# The volume per atom of SrO2 (Cmcm) as a function of strain along [001] under uniaxial stress, with a search for a target value

Using PBEsol in SIESTA, I searched for the strain along [001] under uniaxial stress that gives SrO2 (Cmcm) a volume per atom of 17.01 Å³, within 0.01 Å³. My calculations cover 0, +0.75, +1.5 and +2.25 % and nothing else.

I start at +0.75 %, which gives 17.10 Å³.
The last result was too high. Since stretching a crystal usually gives it more volume, the target lies toward 0 %, and that run gave 17.01 Å³.
This falls within the tolerance, so I ended the search.